**The strain along [111] under uniaxial stress at which Li2Te (antifluorite) reaches the volume per atom I was after**

For Li2Te (antifluorite), I searched for the strain along [111] under uniaxial stress that sets its volume per atom to 22.40 Å³, within 0.01 Å³, using PBEsol in VASP. Only the following settings could be computed: -0.5, 0, +0.5 and +1 %.

I started at 0 % and got 22.33 Å³. So far the value was too low. It is well established that stretching a crystal usually gives it more volume, so the next setting to try was +1 %, and it gave 22.47 Å³. The linear estimate from the last two runs is about +0.50 %. The nearest setting I can use is +0.5 %, which gives 22.40 Å³. Since this is within the tolerance, there was no need for another run.